**Finding the biaxial strain in the (001) plane that gives SrRuO3 (I4/mcm) the wanted volume per atom**

So here's the problem: for SrRuO3 (I4/mcm), what biaxial strain in the (001) plane gives a volume per atom of 12.800 Å³, to within 0.020 Å³? We'll work it out with MACE-MPA-0 calculations in MACE. We can only run the calculation at a fixed set of settings, namely -2.4, -1.2, 0, +1.2 and +2.4 %.

The first run, at −1.2 %, gives 12.429 Å³. The current value is too low. It is known that stretching a crystal usually gives it more volume. Following that, the next setting is +1.2 %, with a result of 12.677 Å³. Using a straight line through the two latest runs, we'd expect the target at about +2.4 %. We run the nearest setting, +2.4 %, and get 12.811 Å³. That is within the tolerance, so the search ends here, after three runs.